## Screening crystals that contain boron for a target minimum direct gap

Among 14 crystals that contain boron, one with a minimum direct gap of 4.214 eV (tolerance 0.100 eV) is sought. Candidates are calculated one after the other with BLYP in SIESTA. The crystal structures used here had been relaxed beforehand with PBE. To guide the choice, the table below gives the known mean atomic mass of every candidate.

<table>
<tr><th>candidate</th><th>structure</th><th>mean atomic mass (u)</th></tr>
<tr><td>AlBO3</td><td>R-3c</td><td>17.2</td></tr>
<tr><td>B4P3N</td><td>R3m</td><td>18.8</td></tr>
<tr><td>Al3B5N8</td><td>C2</td><td>15.4</td></tr>
<tr><td>Sc4InB2N7</td><td>Cm</td><td>29.6</td></tr>
<tr><td>Al3BN4</td><td>Pm</td><td>18.5</td></tr>
<tr><td>ScIn2BN4</td><td>Pm</td><td>42.7</td></tr>
<tr><td>In3B5N8</td><td>C2</td><td>31.9</td></tr>
<tr><td>ScAl2BN4</td><td>Pm</td><td>20.7</td></tr>
<tr><td>FeBO3</td><td>R-3c</td><td>22.9</td></tr>
<tr><td>GaBO3</td><td>R-3c</td><td>25.7</td></tr>
<tr><td>Sc3B5N8</td><td>C2</td><td>18.8</td></tr>
<tr><td>ScBO3</td><td>R-3c</td><td>20.8</td></tr>
<tr><td>GaIn3BN5</td><td>R3m</td><td>49.5</td></tr>
<tr><td>ScGa2BN4</td><td>Pm</td><td>31.4</td></tr>
</table>

Earlier results for crystals that contain boron show that those with a higher mean atomic mass mostly have a smaller minimum direct gap. This guides the choice of the next candidate.

Starting with AlBO3, we obtain a minimum direct gap of 6.139 eV. Since the value is too high, the next candidate is Sc4InB2N7, with a higher mean atomic mass of 29.6 u. Its result is 0.947 eV. Following a straight line through the last two results, the target should lie near a mean atomic mass of 21.8 u. The closest remaining candidate, ScBO3 at 20.8 u, gives 4.151 eV. The search is complete after three runs, with this crystal as the result.